The biaxial strain in the (001) plane that brings the volume per atom of AlGa3In2As6 (Cm) to 24.46 Å³ ± 0.09 Å³ is sought, using PET-OMAD-S in UPET 0.3.1. Runs are possible only at -2.4, -1.2, 0, +1.2 and +2.4 %.

Starting at +1.2 % gives 24.92 Å³. Stretching a crystal usually gives it more volume. As the value is too high, −1.2 % is the next setting to try. It gives 24.03 Å³. A linear estimate from the last two runs puts the target at about 0.0 %. The run at 0 %, the closest setting, gives 24.47 Å³. With this result inside the tolerance, the search ends. It took three runs.